### Finding the biaxial strain in the (001) plane at which YSc4InN6 (C2/m) reaches a target volume per atom

Here is how I found the biaxial strain in the (001) plane at which YSc4InN6 (C2/m) has a volume per atom of 12.39 Å³, to within 0.02 Å³. All runs were done with PBEsol in VASP 6.6.1. Runs are possible only at 0, +0.8, +1.6 and +2.4 %, so that is the set of settings to choose from.

My starting point was 0 %, and the result there was 11.96 Å³. Since the value was too low and stretching a crystal usually gives it more volume, the sensible next step was +1.6 %. It gave 12.25 Å³.

Drawing a straight line through the last two results puts the target at roughly +2.37 %. The closest setting I could use was +2.4 %, and there the result was 12.39 Å³. Since this lies within the tolerance, the search was complete after three runs.

For reference, the table below lists every run from above in the order it was done.

```
strain (%)  volume per atom (Å³)
0                          11.96
1.6                        12.25
2.4                        12.39
```